### Matching a wanted volume per atom across crystals of space group R-3m

Among 14 crystals of space group R-3m, we look for one with a volume per atom of 25.120 Å³, to within 0.600 Å³. Candidates are calculated one after another with PET-MAD-S 1.6+D3(BJ) in UPET. The mean atomic mass of each candidate is already known and is listed below.

```
candidate  mean atomic mass (u)
PbBi6Te10                 161.0
Sr2SO                      55.8
Li5Br2Cl3                  30.1
B6Sb                       26.7
NaScO2                     25.0
B6P                        13.7
V3Al3N8                    24.7
AlP                        29.0
Sc3AlN4                    27.2
NaLuS2                     65.5
Li5NCl2                    15.0
BP                         20.9
BaHgCl2F2                  74.5
Mg6ZnO7                    23.1
```

For crystals of space group R-3m, earlier results link mean atomic mass and volume per atom: where the mean atomic mass is higher, the volume per atom is mostly larger. This trend guides the choice.

First comes NaLuS2, whose volume per atom is 21.053 Å³. This is too low, so the next candidate has a higher mean atomic mass: BaHgCl2F2, at 74.5 u. It gives 25.392 Å³. With 25.392 Å³, BaHgCl2F2 meets the target after two runs.